For HfSeS (P3m1), I need the biaxial strain in the (0001) plane that brings the maximum zone-centre phonon frequency without LO shift to 315.6 cm⁻¹, within 2.0 cm⁻¹. The runs use PBE+D3(BJ) in VASP 6.6.1. I can only run the calculation at -3.6, -2.4, -1.2 and 0 %.

First run, at 0 %: 303.9 cm⁻¹. Since the first run sat at an extreme setting and gave too low a value, only one direction is left to search. The next run used -2.4 %. It gave 319.0 cm⁻¹. The target sits between the results at -2.4 % and 0 %. So I run -1.2 %. Result: 311.4 cm⁻¹. There is no setting to report. The target sits between the results for the adjacent settings -2.4 % and -1.2 %, and neither is close enough. Of the two, -2.4 % is closer (319.0 cm⁻¹). On a straight line between them, 315.6 cm⁻¹ corresponds to about -1.9 %.